Tuning the volume per atom of SiO2 (P3_121) by strain along [0001] under uniaxial stress

We determine the strain along [0001] under uniaxial stress at which the volume per atom of SiO2 (P3_121) reaches 13.318 Å³, within 0.020 Å³, using PBE calculations in VASP. Calculations are available only at -3, -2, -1 and 0 %.

Starting at 0 %, we obtain 13.430 Å³. It is known that stretching a crystal usually gives it more volume. As the result was too high, the search moved to -2 % and obtained 13.222 Å³.

A straight line through the last two runs reaches the target at about -1.1 %. The nearest available setting, -1 %, gives 13.320 Å³. With 13.320 Å³ at -1 %, the target is met after three runs.